The strain normal to the plane of B2AsP (P3m1) as a function of biaxial strain in the (0001) plane

We ask at which biaxial strain in the (0001) plane the strain normal to the plane of B2AsP (P3m1) reaches -0.26 %, within 0.03 %. PBEsol calculations in CP2K 2026.2 answer this. Calculations are available only at -2.4, -1.2, +1.2 and +2.4 %.

We start at +1.2 %. This gives -0.14 %.

The value so far is too high. Since a crystal that is stretched in a plane usually gets thinner across it, the next run uses +2.4 %. It gives -0.26 %. The tolerance is met, and the search ends here.